At which biaxial strain in the (11-20) plane does the mean nearest-neighbour distance of Zr3PtS8 (R-3m) come to 2.4910 Å, within 0.0005 Å? We answer this with calculations using PBE in VASP. Calculations were possible only at -3, -2, -1 and 0 %.

We start at 0 %, which gives 2.4977 Å. The value so far is too high. Since stretching a crystal usually moves its atoms apart, the next setting should lie on the side that corrects this, so we try -2 %, which gives 2.4912 Å. The result is within the tolerance, so the search is complete after two runs in total.